### Which biaxial strain in the (001) plane gives AlGa2As2P (I-4m2) the wanted band gap

For AlGa2As2P (I-4m2), the biaxial strain in the (001) plane is varied until the band gap reaches 0.66 eV, within 0.02 eV. Each value comes from PBE in VASP 6.6.1. Runs are only possible at the settings 0, +1, +2 and +3 %.

The search begins at 0 %, with a result of 1.08 eV. +1 % is tried next and gives 0.95 eV. It was the only direction left, because the first run used an extreme setting and its value was too high. From a linear estimate the target lies at about +3.2 %. Running at the nearest setting, +3 %, yields 0.66 eV. This matches the target of 0.66 eV within tolerance. The search stops after three runs.